The maximum zone-centre phonon frequency without LO shift of TiH2 (fluorite) depends on the pressure. Runs with PBEsol in the unnamed plane-wave code are used to find where it comes to 1310.3 cm⁻¹, within 2.0 cm⁻¹. Runs can only be done at 0, 2, 4 and 6 GPa. Nothing in between is available.

The first run, at 6 GPa, gives 1360.5 cm⁻¹.

With the first run at an extreme setting giving too high a value, there was only one way to go, and 4 GPa was run next, giving 1344.4 cm⁻¹.

A straight line through the two latest runs crosses the target at about −0.2 GPa. The run at 0 GPa, nearest to this, gives 1310.8 cm⁻¹.

The target of 1310.3 cm⁻¹ is met within the tolerance, and the search finishes after three runs.